The question is at which biaxial strain in the (100) plane the maximum atomic spin moment of CrPtS4 (P2/m) reaches 2.82 μB, within 0.01 μB. Calculations with vdW-DF-cx in SIESTA 5.4.2 answer it. The crystal structures had been relaxed with rVV10 before these calculations. Runs are available only at 0, +1, +2 and +3 %.

Starting at 0 %, the value is 2.69 μB. The opening run used the extreme setting at one end. Its result was too low. So the search moves inward to +1 %. This gives 2.73 μB. A straight line through the last two runs reaches the target at about +3.2 %. The nearest setting available is +3 %. It gives 2.82 μB. The result is close enough to the target. The search took three runs.